The aim was to find the biaxial strain in the (0001) plane that brings the in-plane stress of W2Mo2Se5S3 (P3m1) to -4.6 GPa, within a tolerance of 0.4 GPa, on the basis of PET-OMAD-S+D3(BJ) calculations carried out in UPET. Runs can be carried out only at -1.6, -0.8, +0.8 and +1.6 %, with no intermediate settings.

The search starts at +0.8 % with a result of 2.1 GPa. With the current value too high, the choice of the next setting follows from the fact that more stretching needs more tensile stress. Accordingly, -0.8 % is calculated next and yields -2.2 GPa.

According to a linear estimate from the last two runs, the target is reached at about -1.69 %. At -1.6 %, the closest available setting, we find -4.6 GPa. The value is within the tolerance, which ends the search.